Using VASP with r2SCAN, we change the strain along [010] under uniaxial stress for FeS2 (Pnnm) until its mean nearest-neighbour distance lies within 0.0010 Å of 2.2259 Å. You can run the calculation at -1.2, 0, +1.2 and +2.4 %, but at no other setting.

A first calculation at -1.2 % yields 2.2024 Å. So far the result is too low, and stretching a crystal usually moves its atoms apart. The search therefore moves to +1.2 % and obtains 2.2229 Å.

The step was in the right direction but fell short. Continuing to +2.4 % gives 2.2265 Å. The result is close enough to 2.2259 Å, and the search ends here.